The band gap of crystals that contain scandium: looking for a match

Which of 15 crystals that contain scandium has a band gap of 0.88 eV, within 0.10 eV? We calculate the band gap with r2SCAN in VASP, one candidate at a time.

Earlier calculations give us a starting point: the mean nearest-neighbour distance of each candidate, shown in the table below.

| candidate | mean nearest-neighbour distance (Å) |
|---|---|
| ScPb2BiO6 (Pmm2) | 2.12 |
| MgSc2C2 (P-3m1) | 2.35 |
| MgSc2SnO6 (Imm2) | 2.02 |
| YScBN3 (P3m1) | 2.15 |
| Sc2AlIn3N6 (Pm) | 2.22 |
| LaScTa2O8 (P2) | 1.98 |
| Sc3AlO (Pm-3m) | 2.37 |
| ScZn2PN4 (I-4) | 1.81 |
| YScAl4N6 (Pm) | 1.97 |
| Y2Sc2AlN5 (C2/m) | 2.18 |
| Mg2ScNbO6 (P4/mmm) | 2.07 |
| Sc2Al2InN5 (Imm2) | 2.12 |
| ScAs (P6_3/mmc) | 2.68 |
| YSc3Al2N6 (Pmm2) | 2.14 |
| MgScAu6 (P-3m1) | 2.91 |

For crystals that contain scandium, earlier results point to an opposite trend: a larger mean nearest-neighbour distance mostly means a smaller band gap. That trend guides our choice.

First up is LaScTa2O8. Its band gap is 4.45 eV.

The result is above the target. We therefore move to a larger mean nearest-neighbour distance and try ScAs (2.68 Å), which gives 0.00 eV.

We are too low, which points to a crystal with a smaller mean nearest-neighbour distance. With 2.37 Å, Sc3AlO fits, and it gives 0.00 eV.

The result is below the target. We therefore move to a smaller mean nearest-neighbour distance and try Y2Sc2AlN5 (2.18 Å), which gives 0.70 eV.

Too low. The next candidate should have a smaller mean nearest-neighbour distance, so we pick YSc3Al2N6, with 2.14 Å, and get 0.90 eV.

This is the crystal that meets the target, found after five runs.